# Setting the biaxial strain in the (11-20) plane for a target volume per atom in MgGeO3 (R32)

For MgGeO3 (R32), the goal is a volume per atom of 9.901 Å³, with a tolerance of 0.020 Å³. The setting to vary is the biaxial strain in the (11-20) plane, and each run is a PBE calculation in VASP. The available runs cover -1.6, -0.8, 0, +0.8 and +1.6 % and nothing in between.

We start at 0 % and obtain 9.992 Å³.

The value so far is too high. Since stretching a crystal usually gives it more volume, the next setting to try is -0.8 %, which gives 9.887 Å³. This lies close enough to the target to end the search.